This search runs through 13 crystals of space group Immm, one calculation at a time, until one has a longitudinal speed of sound of 4.0 km/s, within 0.2 km/s. All calculations use PET-OMAD-S in UPET. The starting point is the volume per atom of each candidate, which earlier calculations have already supplied:

```
candidate	volume per atom (Å³)
Al8RuOs3	13.75
SiSn3O8	11.05
W3GeO8	10.71
Ta2GeC	14.63
ZrHf4N5	11.45
YSc2N3	12.21
MgAg2	17.19
Hf2Ti5N7	9.94
Zr2HfN3	11.64
ZrTi2C3	10.91
Zr3Hf2C2N3	11.98
Hf3SiO8	11.18
Pb5SeS4	26.27
```

For crystals of space group Immm, earlier results suggest a useful rule: where the volume per atom is larger, the longitudinal speed of sound is mostly lower. This helps decide which candidate to try.

First in line is Hf3SiO8, with a result of 6.5 km/s.

The result is above the target. Turning to a crystal with a larger volume per atom, we pick MgAg2 (17.19 Å³) and get 3.9 km/s.

The calculation for MgAg2 gives 3.9 km/s, close enough to 4.0 km/s, and the search ends after two runs.